### Finding the share of Si replaced by Ge at which HfSiS (P4/nmm) reaches a set maximum zone-centre vibration frequency

I want the share of Si replaced by Ge at which HfSiS (P4/nmm) has a maximum zone-centre vibration frequency of 370.0 cm⁻¹, to within 6.0 cm⁻¹. The runs are PBEsol calculations in VASP 6.6.1. My calculations are restricted to 0, 25, 50, 75 and 100 %, so the answer has to come from those runs.

First run at 100 %: 316.4 cm⁻¹. The first run already sat at an end of the available settings and gave a value that is too low. Only one direction is left to try. I took 75 %, which gives 345.5 cm⁻¹. A straight line through the last two runs reaches the target at about 54 %. The nearest available setting is 50 %, which gives 371.6 cm⁻¹. The result matches the target of 370.0 cm⁻¹ closely enough, so I end the search.